On the share of Li replaced by Zn required for a given lattice parameter c of Li (hcp)

The aim is to find the share of Li replaced by Zn at which the lattice parameter c of Li (hcp) equals 4.2832 Å, within a tolerance of 0.0050 Å. The calculations use PET-MAD-S 1.6 in UPET. The set of settings at which calculations were possible is limited to 0, 16.7, 50 and 83.3 %.

The search begins at 50 %, where the value obtained is 4.2951 Å.

The result exceeds the target, but one run alone does not show which way to move. A second run at 16.7 % gives 4.7514 Å.

The change took the value further from the target. Reversing direction, a run at 83.3 % gives 4.2833 Å.

This lies within the tolerance around the target of 4.2832 Å, and the search ends after three runs.